Which of 12 crystals that contain lithium had a band gap of 3.446 eV, within 0.200 eV? To find out, we calculated the band gap of one candidate at a time, using optB88-vdW in SIESTA 5.4.2. Earlier calculations had given us the formation energy for each candidate. The table below lists them.

| candidate | structure | formation energy (eV/atom) |
|---|---|---|
| LiMgBi | P4/nmm | -0.423 |
| NaLiAl2S4 | C222_1 | -1.475 |
| LiScH2F2 | R3m | -2.135 |
| LiLaH2F2 | R3m | -2.254 |
| LiCl | rock salt | -2.145 |
| NaLi2Bi3S6 | C2/m | -0.980 |
| LiScO2 | P4_12_12 | -3.205 |
| NaLiSi4N6 | Cm | -1.348 |
| LiMgAgSn | F-43m | -0.255 |
| Li2TaNbO6 | C2 | -2.875 |
| LiLuH2F2 | R3m | -2.147 |
| Li2Au3H6 | C2/m | 0.018 |

Our choice was guided by earlier results for crystals that contain lithium. In those, a higher formation energy had mostly come with a smaller band gap.

Our first calculation was for LiScO2, which gave 4.304 eV. The last value was too high, so we looked for a higher formation energy. With -2.875 eV/atom, Li2TaNbO6 fit, and it gave 3.512 eV. This was the crystal we had been looking for, so the search stopped here.